**Matching a target formation energy within crystals of four elements**

A crystal is sought among 14 crystals of four elements whose formation energy lies within 0.10 eV/atom of −2.04 eV/atom. The candidates are calculated in turn with PBE, run in Quantum ESPRESSO.

The mean nearest-neighbour distance of each candidate is known from earlier calculations and is listed below.

```
candidate	mean nearest-neighbour distance (Å)
TaV2MoO6 (R3)	2.0016
K5AuSeC (R3m)	2.8151
SrLa4HgSe8 (I-4)	2.9835
Ba2CaHf3O9 (Amm2)	2.2019
Ni2RuMo3Si3 (P3m1)	2.4025
Zr2Pt2Si3Ge (Pm)	2.5697
CsScSO (Pmm2)	2.3797
Lu4TiSe4O4 (C2/m)	2.2979
BaSc2SnO6 (R32)	2.0657
TaAlCoNi (P4mm)	2.5194
NaLiNb2O6 (R32)	2.0372
TaWSiC (R3m)	2.2800
Ta2Nb3C2N3 (Amm2)	2.2351
TiCoRuMo (Pmmm)	2.6521
```

The choice is guided by a trend seen in earlier results for crystals of four elements: where the mean nearest-neighbour distance is larger, the formation energy is mostly higher.

The first candidate is TaAlCoNi. Its formation energy comes out as −0.40 eV/atom. A candidate with a smaller mean nearest-neighbour distance should bring the value down. The next one is BaSc2SnO6, whose mean nearest-neighbour distance is 2.0657 Å, and it gives −2.64 eV/atom. A straight line through the last two results puts the target at a mean nearest-neighbour distance of about 2.1872 Å. Of the remaining candidates, Ba2CaHf3O9 comes nearest (2.2019 Å) and gives −3.32 eV/atom. The result for Ba2CaHf3O9 moved away from the target, contrary to the rule of thumb. The mean nearest-neighbour distance is therefore not all that determines the result. The search continues. A candidate with a larger mean nearest-neighbour distance should bring the value up. The next one is CsScSO, whose mean nearest-neighbour distance is 2.3797 Å, and it gives −1.99 eV/atom. The search ends here after four runs: this crystal meets the target.